The goal is a crystal with an effective electron mass of 1.05 mₑ, within 0.03 mₑ. The candidates are 14 crystals of space group I4/mmm. We compute them one after another with PBEsol in VASP. The following table lists the band gap of every candidate from earlier calculations.

| candidate | band gap (eV) |
|---|---|
| Ca4Bi2S | 0.564 |
| K3Ca2Cl7 | 4.744 |
| YSc2GaN4 | 0.421 |
| SrLi2Ta2O7 | 2.116 |
| K2PbF4 | 3.322 |
| K2Na2Br2O | 1.137 |
| CaLi2Ta2O7 | 2.077 |
| K2Na2HCl3 | 3.834 |
| Sr2ZnH6 | 1.067 |
| Zr4HfO10 | 3.341 |
| Ba2SrCaZr4O12 | 3.189 |
| Li2Nb2PbO7 | 1.574 |
| Mg2ZnO3 | 2.328 |
| Cs2InAgCl4F2 | 1.147 |

Earlier results for crystals of space group I4/mmm show that a larger band gap mostly goes with a larger effective electron mass. This trend guides the choice of candidates.

We compute K2Na2HCl3 first and obtain 1.37 mₑ. The value lies above the target, so we move to a smaller band gap. SrLi2Ta2O7 has 2.116 eV and gives 0.41 mₑ. The last two results define a straight line. It meets the target at a band gap of roughly 3.261 eV. We take K2PbF4 (3.322 eV), the nearest candidate left, and obtain 1.04 mₑ. This lies within the tolerance, so this crystal is the one looked for.